## Crystals that contain sulfur: picking a crystal with the desired minimum direct gap

The task is to find, among 14 crystals that contain sulfur, one whose minimum direct gap is 0.401 eV within 0.100 eV. The minimum direct gap comes from PBEsol calculations in GPAW, run for one candidate at a time. Before these calculations, the structures had been relaxed with r2SCAN.

For each candidate the mean atomic mass is already available, as listed here.

| candidate | mean atomic mass (u) |
|---|---|
| TiSnS4 (I-4) | 49.14 |
| ZnS (P6_3mc) | 48.72 |
| AlGaIn6S8 (Amm2) | 65.13 |
| Cd4TeSeS2 (Cm) | 90.04 |
| Mg2Cd2Te2SeS (Pmm2) | 79.96 |
| Pb3Se2S (Immm) | 135.27 |
| Y2Si2S7 (C2/m) | 41.67 |
| PbSO3 (P2_1/m) | 57.45 |
| SiS2 (I-42d) | 30.74 |
| Sr2SnS4 (Ama2) | 60.31 |
| WS3 (P4/ncc) | 70.00 |
| CaMg2CdS4 (Cm) | 41.17 |
| BaTiS3 (P3m1) | 56.28 |
| CsFeS2 (Immm) | 63.22 |

For crystals that contain sulfur, earlier results link a higher mean atomic mass to a smaller minimum direct gap in most cases. This is used to pick the next candidate.

I started with AlGaIn6S8 and got a minimum direct gap of 0.794 eV. To bring the value down, the next candidate has a higher mean atomic mass: Mg2Cd2Te2SeS (79.96 u). The result is 1.041 eV. This run on Mg2Cd2Te2SeS did not follow the expected trend, so the mean atomic mass is not the only thing that counts. The search continues. To bring the value down, the next candidate has a higher mean atomic mass: Cd4TeSeS2 (90.04 u). The result is 0.357 eV. That matches the target within the tolerance, so the search stops with this crystal.